Using rVV10 in the unnamed plane-wave code, we will search for the biaxial strain in the (0001) plane at which the in-plane stress of GeBi2Sb2Se7 (P3m1) comes to 0.833 GPa, allowing a deviation of 0.080 GPa. In this tutorial, the only settings we can run are -1, -0.5, +0.5 and +1 %.

Starting at −1 %, the result is −0.867 GPa. So far the value is too low. Since more stretching needs more tensile stress, the next setting should lie on the side this points to, so we try +0.5 %. It gives 0.410 GPa. From the last two runs, a linear estimate puts the target at roughly +1.00 %. We take +1 %, the nearest available setting, and obtain 0.809 GPa. We are now within the tolerance, which ends the search after three runs.